The search asks which of 11 crystals that contain germanium has a formation energy of -0.371 eV/atom, within 0.020 eV/atom. The formation energy is calculated with MACE-MPA-0 in MACE, one candidate at a time. The table below shows the volume per atom of every candidate, as known from earlier calculations.

| candidate | volume per atom (Å³) |
|---|---|
| Ni2SiGe (Pmm2) | 12.37 |
| ScInGe2O7 (C2) | 13.17 |
| SiGePb (P3m1) | 27.98 |
| Ni3PdSiGe (Pmma) | 12.55 |
| HfNiSi2Ge2 (F222) | 15.48 |
| TiTa2Si4Ge2 (C2) | 14.85 |
| LiLaAu4Ge4 (P4mm) | 21.34 |
| Ga2GeS (I-42d) | 22.79 |
| CoPdGe (P3m1) | 14.06 |
| Ge6SnPb (Pm) | 26.89 |
| WMoSi2Ge2 (P4mm) | 14.44 |

Among crystals that contain germanium, earlier results indicate that a larger volume per atom mostly goes with a higher formation energy, so the search was steered by the volume per atom of each candidate.

The search begins with ScInGe2O7, and the calculation gives -2.240 eV/atom. Since the value lies below the target, the search moves to a larger volume per atom and takes SiGePb (27.98 Å³), which yields 0.275 eV/atom. Drawing a straight line through the two most recent results places the target near a volume per atom of 24.18 Å³. The nearest remaining candidate is Ga2GeS (22.79 Å³), which yields -0.281 eV/atom. A straight line through the last two results puts the target at a volume per atom of about 21.95 Å³. Of the candidates left, LiLaAu4Ge4 comes closest, with 21.34 Å³, and gives -0.362 eV/atom. This crystal is the one that was looked for, and the search stopped here.